Question: at what biaxial strain in the (0001) plane does the volume per atom of Hf3N2 (R3m) reach 13.854 Å³, within 0.020 Å³? I answered this with PBE calculations in VASP. Only -0.75, 0, +0.75 and +1.5 % can be run, and nothing in between.

First run, at +0.75 %: 14.123 Å³. The value so far is too high. Since stretching a crystal usually gives it more volume, the next setting to try is −0.75 %, which gives 13.847 Å³. That is within the tolerance of the target, so the search stops here after two runs. For exactly 13.854 Å³, interpolation between the runs gives about −0.712 %.